The task is to find the strain along [100] under uniaxial stress at which MgZnO2 (Cm) has a volume per atom of 12.22 Å³. A deviation of 0.01 Å³ is allowed. Each run uses PBE in GPAW. Settings in between cannot be run. The allowed settings are -2, -1, 0, +1 and +2 %.

The first setting tried is 0 %. It yields 12.26 Å³.

The last result was too high. The next step follows from the fact that stretching a crystal usually gives it more volume. We therefore try -1 %. The run gives 12.22 Å³.

This result matches 12.22 Å³ within the tolerance. So the search is complete.